## Share of Ge replaced by Sn and the band gap of SiGe3O8 (C2/m): locating a target value

We want the band gap of SiGe3O8 (C2/m) to be 1.4 eV, within 0.1 eV. The question is which share of Ge replaced by Sn gives this. Calculations with AM05 in VASP 6.6.1 answer it. All structures were first relaxed. This was done with PBEsol. Only the following settings can be computed: 0, 33.3, 66.7 and 100 %.

At 66.7 %, the first calculation gives 1.6 eV. The value exceeds the target. A second point is needed to see the trend. At 33.3 % we get 1.9 eV. A linear estimate from the last two runs gives about 89 %. The nearest available setting is 100 %. There we get 1.4 eV. This is within the tolerance, so the search ends.